We set out to find which of 13 crystals that contain niobium has a shear modulus of 186 GPa, within 6 GPa, calculating the shear modulus with PET-OMAD-S in UPET for one candidate at a time. Earlier calculations have already given the formation energy for every candidate, and these values are collected in the following table.

| candidate | formation energy (eV/atom) |
|---|---|
| TaNb3N4 (P-6m2) | −1.3579 |
| NbWMo2 (F-43m) | −0.0554 |
| TaNbV4N6 (Amm2) | −1.2801 |
| Nb2Ge3C5 (R3m) | 0.3927 |
| Ta3NbSe6 (Pm) | −0.8268 |
| Ta3Nb3Al2 (R32) | −0.1525 |
| Ta3Nb3P4N2 (C2) | −0.9001 |
| Nb2WMoAs4 (Pmm2) | −0.4277 |
| TaNbN2 (Pmm2) | −1.3612 |
| TiNb2B6 (R-3m) | −0.9113 |
| Zr2TiNbSi8 (Amm2) | −0.6803 |
| HfNb2C3 (C2/m) | −0.7872 |
| TaNbN (P3m1) | −0.9675 |

Within crystals that contain niobium, earlier results show the formation energy and the shear modulus moving in opposite directions for the most part, with a higher formation energy mostly meaning a lower shear modulus, and this informed the order of the search.

A first calculation, for Nb2Ge3C5, yielded a shear modulus of 79 GPa.

Since the value lay below the target, the next candidate was Zr2TiNbSi8, which has a lower formation energy of −0.6803 eV/atom, and its calculation returned 93 GPa.

This is too low, so we turned next to a crystal with a lower formation energy, namely TaNbN2, whose formation energy is −1.3612 eV/atom. It gave 197 GPa.

A linear estimate from the latest two points places the target at a formation energy of about −1.2892 eV/atom, and TaNbV4N6, whose formation energy of −1.2801 eV/atom is closest among those left, gave 188 GPa.

This is the crystal that was sought, so the search ended here after four runs.